This search covers 8 crystals of space group P-62m that contain oxygen. The target is a formation energy of −2.6130 eV/atom, within 0.0600 eV/atom, calculated with PBE in VASP for one candidate at a time.

For each candidate, previous calculations provide the volume per atom, as shown below.

| candidate | volume per atom (Å³) |
|---|---|
| Ag4Te6CO | 24.878 |
| Na4Te6CO | 29.573 |
| Li4Te6CO | 23.632 |
| KO | 18.927 |
| Na2OsO4 | 12.400 |
| Sr2H3NO6 | 11.650 |
| Ba2H3NO6 | 13.861 |
| TiO | 10.476 |

For crystals of space group P-62m that contain oxygen, previous results indicate that the formation energy is mostly higher where the volume per atom is larger. Candidates are chosen accordingly.

The first candidate is KO, whose formation energy comes out as −1.0472 eV/atom. Since the result is too high, TiO is chosen next for its smaller volume per atom of 10.476 Å³. The result is −2.5781 eV/atom. This matches the target of −2.6130 eV/atom within the tolerance, so the search is complete.